The question is at which strain along [010] under uniaxial stress the maximum zone-centre phonon frequency without LO shift of SiGe (Ama2) reaches 401.3 cm⁻¹, within 0.8 cm⁻¹. I answered it with MACE-MPA-0 calculations in MACE. We can only run the calculations at -2, -1, 0, +1 and +2 %.

The first run, at 0 %, gives 395.8 cm⁻¹. This is below the target, and the direction is not yet known. A second run at +2 % gives 393.0 cm⁻¹. That moved away from the target. Going to the other side, at -1 %, gives 399.8 cm⁻¹. From a straight line through the last two points, the target falls at about -1.7 %. At -2 %, the nearest setting, the result is 403.7 cm⁻¹. The search ends without a setting inside the tolerance. -2 % and -1 % are neighbours, and 401.3 cm⁻¹ falls between their results, yet both miss it. -1 % comes closest with 399.8 cm⁻¹. Interpolating linearly between the two gives about -1.4 % for 401.3 cm⁻¹.